Candidates for a given mean nearest-neighbour distance among crystals of four elements

It is to be found which of 11 crystals of four elements reaches a mean nearest-neighbour distance of 2.150 Å to within 0.030 Å. For this, vdW-DF-C09 calculations in SIESTA 5.4.2 are run on one candidate at a time. Each candidate is listed below with its mean atomic mass, which was known beforehand.

```json
[
  {"candidate": "Co2NiPd3Si3", "structure": "Pm", "mean atomic mass (u)": 64.5},
  {"candidate": "Sc2BiSbS4", "structure": "C2", "mean atomic mass (u)": 68.6},
  {"candidate": "Sr2ZrHfO6", "structure": "P4/mmm", "mean atomic mass (u)": 54.1},
  {"candidate": "SnPbSeS", "structure": "Amm2", "mean atomic mass (u)": 109.2},
  {"candidate": "GaIn4As3N2", "structure": "R3m", "mean atomic mass (u)": 78.2},
  {"candidate": "LaTa2AlO8", "structure": "Cm", "mean atomic mass (u)": 54.6},
  {"candidate": "Al2GaInO6", "structure": "Cm", "mean atomic mass (u)": 33.5},
  {"candidate": "In2Cu2SeS3", "structure": "C2", "mean atomic mass (u)": 66.5},
  {"candidate": "PtIr2RuSi4", "structure": "Pm", "mean atomic mass (u)": 99.1},
  {"candidate": "FePbCO2", "structure": "P4/mmm", "mean atomic mass (u)": 61.4},
  {"candidate": "Mg4Zn2Te3S3", "structure": "Cm", "mean atomic mass (u)": 58.9}
]
```

In choosing candidates, use is made of earlier results for crystals of four elements, in which a larger mean nearest-neighbour distance was mostly found where the mean atomic mass was higher.

A first calculation was made for Mg4Zn2Te3S3, giving 2.472 Å.

Since the result was too high, Al2GaInO6 was chosen next for its lower mean atomic mass of 33.5 u. A value of 1.867 Å was obtained.

A linear estimate from the last two results places the target near a mean atomic mass of 45.4 u. The closest remaining candidate is Sr2ZrHfO6, at 54.1 u, for which 2.225 Å was obtained.

At this stage the search is considered complete, with no crystal found. The results so far, read together with the search rule, point to a mean atomic mass between 33.5 u and 54.1 u. No untried candidate is located in that range. Of all the results, the one for Sr2ZrHfO6 came closest, at 2.225 Å. The total effort amounted to three runs.